## Finding the share of Zn replaced by Cd that gives Mg2Zn4Se5S (P3m1) a chosen lattice parameter c

For Mg2Zn4Se5S (P3m1), we search for the share of Zn replaced by Cd that brings the lattice parameter c to 20.679 Å, allowing a deviation of 0.050 Å. All runs use PBE in the unnamed plane-wave code. Only the following settings are available for runs: 0, 25, 50, 75 and 100 %.

Starting at 0 %, we find 20.117 Å. An initial calculation at the limit of the range gave a value below the target. Only settings in one direction are therefore left, and 50 % follows with 20.681 Å. We have reached the target of 20.679 Å within the tolerance, which ends the search.